Which of 9 crystals of space group I4mm that contain oxygen has an effective electron mass of 0.226 mₑ, within 0.020 mₑ? To find out, we calculate the effective electron mass for one candidate after another with PBE in the unnamed code. We start from the band gap of each candidate, which earlier calculations provide, as shown in the following table.

| candidate | band gap (eV) |
|---|---|
| ZrWO5 | 1.44 |
| HfWO5 | 1.60 |
| Ca4BiSbO | 0.92 |
| ZrSnPb2O6 | 2.38 |
| BaSrTi2O6 | 1.88 |
| NbAlPb2O6 | 2.60 |
| Ca4BiAsO | 1.09 |
| Ca4BiPO | 1.08 |
| WSnO5 | 2.04 |

Earlier results for crystals of space group I4mm that contain oxygen show that those with a larger band gap mostly have a larger effective electron mass, and this guides which candidate to try next.

A first calculation for HfWO5 gives an effective electron mass of 0.462 mₑ.

That is too high, so a crystal with a smaller band gap is next: Ca4BiPO, whose band gap is 1.08 eV. It gives 0.261 mₑ.

Drawing a straight line through the two latest results suggests a band gap of roughly 0.99 eV. The closest remaining crystal is Ca4BiSbO, at 0.92 eV, which yields 0.225 mₑ.

This is the crystal we were looking for, so the search ends here, after three runs.